Search over biaxial strain in the (0001) plane for the strain normal to the plane of TiNiO3 (R-3)

This section finds, by PET-OMat-S calculations in UPET 0.3.1, the biaxial strain in the (0001) plane at which the strain normal to the plane of TiNiO3 (R-3) comes within 0.20 % of −0.99 %. Calculations are available only at -2.4, -1.2, +1.2 and +2.4 %.

Run 1: −1.2 %, result 1.07 %. The result is too high. The next setting, +2.4 %, was taken on the side indicated by the fact that a crystal that is stretched in a plane usually gets thinner across it. It gave −1.81 %. The straight line through the previous two results meets the target at roughly +1.4 %, so the next run is at +1.2 %, the closest setting available. It gives −0.97 %. This meets the target within the tolerance. No further runs were made.